**Reaching a chosen in-plane stress in MgCdSiGeO6 (R3) by adjusting the biaxial strain in the (0001) plane**

The target is an in-plane stress of 10.19 GPa (within 1.00 GPa) for MgCdSiGeO6 (R3). Calculations with PBEsol in VASP 6.6.1 locate the required biaxial strain in the (0001) plane. Runs are available at -3, -1.5, +1.5 and +3 % and at no intermediate values.

Starting from +1.5 %, the result is 6.53 GPa. The value so far is too low. Since more stretching needs more tensile stress, the next run uses +3 % and gives 12.46 GPa. Between the adjacent settings +1.5 % and +3 %, the results enclose the target of 10.19 GPa. Neither lies within the tolerance, however. The best available setting is +3 %, giving 12.46 GPa. A linear estimate puts the target at roughly +2.4 %.